## Crystals that contain arsenic with a target minimum direct gap: a computational search

The aim is to find, among 10 crystals that contain arsenic, a crystal whose minimum direct gap equals 0.207 eV to within 0.040 eV. Candidates are evaluated successively by PBEsol calculations with VASP.

Earlier calculations provide the mean nearest-neighbour distance for every candidate, as summarised in the following table.

```
candidate    structure  mean nearest-neighbour distance (Å)
LiAsO3             R-3                               1.8705
Cu3AsSe3           R3c                               2.4126
AlIn4AsP4         Imm2                               2.5066
Al2Ga2AsP3        Amm2                               2.3720
Al4GaAs4P          R3m                               2.4275
Ga3In2As3P2         Cm                               2.4329
OsAs2             Pnnm                               2.4415
K2Be2BiAs        P-6m2                               2.7356
Ga2In2AsP3          Cm                               2.4168
Ga6SbAsP4           Pm                               2.3798
```

Within crystals that contain arsenic, a larger mean nearest-neighbour distance has mostly been found together with a smaller minimum direct gap in previous results, and this observation informs which candidate is examined next.

The initial candidate, LiAsO3, returns a minimum direct gap of 3.856 eV. With the result too high, AlIn4AsP4 is selected for its larger mean nearest-neighbour distance (2.5066 Å). Its calculated value is 0.725 eV. This result is too high, so a crystal with a larger mean nearest-neighbour distance is chosen next: K2Be2BiAs, with a mean nearest-neighbour distance of 2.7356 Å. It gives 0.205 eV. This identifies the crystal sought, and no further candidates need to be examined.